Screening crystals that contain potassium for a target density

This entry follows a search through 15 crystals that contain potassium for a density of 3.961 g/cm³, within 0.100 g/cm³. Each candidate is calculated in turn with PBE, using the unnamed plane-wave code.

The table below gives the known mean atomic mass of each candidate.

| candidate | structure | mean atomic mass (u) |
|---|---|---|
| K3Ge | Fm-3m | 47 |
| K3W2 | R-3m | 97 |
| K3SbI | P4/mmm | 73 |
| KSc3Si4 | Im-3m | 36 |
| Cs3KSb | Pm-3m | 112 |
| KBeBr | P4/nmm | 43 |
| KZn3 | Cu3Au type | 59 |
| KHf2O2 | P6/mmm | 86 |
| KAs3 | I4/mmm | 66 |
| K3H | P6/mmm | 30 |
| KCd2Os3 | P6/mmm | 139 |
| K2TaO3 | P-4m2 | 51 |
| KNb | zinc blende | 66 |
| K2Ge | P4/mmm | 50 |
| KF | NiAs type | 29 |

Among crystals that contain potassium, a higher mean atomic mass has mostly gone with a higher density in earlier results, and the search uses that as a guide. The first candidate is KNb, with a density of 3.524 g/cm³. Since that is too low, we pick K3SbI, whose mean atomic mass is higher at 73 u. Its result is 2.245 g/cm³. The rule of thumb fails for K3SbI, whose result is further from the target. So the mean atomic mass alone isn't enough, and the search continues. Since that is too low, we pick K3W2, whose mean atomic mass is higher at 97 u. Its result is 3.981 g/cm³. That fits, so the search stops with this crystal.